The goal is a mean nearest-neighbour distance of 2.0230 Å, within 0.0040 Å, for Mg4OF6 (P4_2/nmc). The setting to adjust is the share of Mg replaced by Ca, and each run uses SevenNet-0 in SevenNet. You may choose from 0, 12.5, 50, 75 and 100 %, and no other settings are possible.

At 50 %, the first run gives 2.1018 Å. At this point the result is too high, but one run cannot show the direction. A second run at 12.5 % yields 2.0312 Å. Since the last step did not go far enough, we continue to 0 % and get 2.0217 Å. That is close enough to 2.0230 Å to lie within the tolerance, so the search stops after three runs. Exactly 2.0230 Å corresponds, by interpolation between the runs, to about 1.7 %.